Our target is a density of 7.784 g/cm³ for TiWO4 (Pmn2_1), within 0.010 g/cm³, and the setting to vary is the pressure. Each run is a PBEsol calculation in VASP. Any answer has to come from a short list, since runs are available at 0, 2, 4, 6 and 8 GPa and nowhere in between.

The first run, at 0 GPa, gives 7.608 g/cm³.
At this point the value is too low. It is well established that pressure raises the density, so 2 GPa is the sensible next step. It gives 7.668 g/cm³.
If the last two results are joined by a straight line, the target lies at about 5.9 GPa. The nearest setting available, 6 GPa, gives 7.785 g/cm³.
That lies within the tolerance, and no further runs are needed.

The table below lists every calculation described above, in the order in which it was carried out.

```
pressure (GPa)	density (g/cm³)
0	7.608
2	7.668
6	7.785
```